This part of the report searches for the pressure that gives HfNiSi (half-Heusler) a density of 9.187 g/cm³, within 0.020 g/cm³, based on calculations with PBE in CP2K 2026.2. Only the settings 0, 2, 4 and 8 GPa were available for the runs.

Starting at 0 GPa, the calculation returns 9.119 g/cm³. It is known that pressure raises the density. As the current value was too low, this pointed towards 2 GPa, and that run returned 9.236 g/cm³. Neither 0 GPa nor 2 GPa meets the tolerance, although the target of 9.187 g/cm³ lies between their results and the two settings are neighbours. The closest result is 9.236 g/cm³, from 2 GPa. Drawing a straight line between both results gives about 1.2 GPa for the target.